### Films that contain vanadium with a prescribed surface energy

Among 9 films that contain vanadium, one with a surface energy of 0.840 J/m², within 0.070 J/m², is sought. Candidates are calculated one at a time with PBE in VASP 6.6.1.

The following table gives, for each candidate, the mean nearest-neighbour distance obtained in earlier calculations.

| candidate | crystal structure | film | mean nearest-neighbour distance (Å) |
|---|---|---|---|
| VNi2(010) | Immm | 8.9 Å | 2.49 |
| VMoN2(11-20) | P-6m2 | 7.1 Å | 2.04 |
| TiVW2N2(100) | Imm2 | 4.2 Å | 2.09 |
| VSi2(0001) | P6_222 | 10.6 Å | 2.48 |
| GdVO4(110) | I4_1/amd | 10.3 Å | 1.82 |
| VNiF(11-20) | R3m | 5.2 Å | 2.09 |
| VPt2(001) | Immm | 16.8 Å | 2.70 |
| VNiSi(110) | half-Heusler | 3.9 Å | 2.27 |
| V2CN(110) | P4/mmm | 6.2 Å | 2.00 |

Earlier results for films that contain vanadium show that those with a larger mean nearest-neighbour distance mostly have a higher surface energy. The choice of candidate follows this rule.

1. Starting with VMoN2(11-20), the result is 2.491 J/m².
2. Since the result lies above the target, the next candidate should have a smaller mean nearest-neighbour distance. The choice is GdVO4(110) (1.82 Å), giving 0.670 J/m².
3. The result is too low, which points to a larger mean nearest-neighbour distance. The next candidate is therefore V2CN(110), with a mean nearest-neighbour distance of 2.00 Å, and it gives 1.174 J/m².

The search ends here. Its guiding rule and the values found so far require a mean nearest-neighbour distance between 1.82 Å and 2.00 Å, a range that none of the untried candidates occupies. The closest value, 0.670 J/m², was found for GdVO4(110).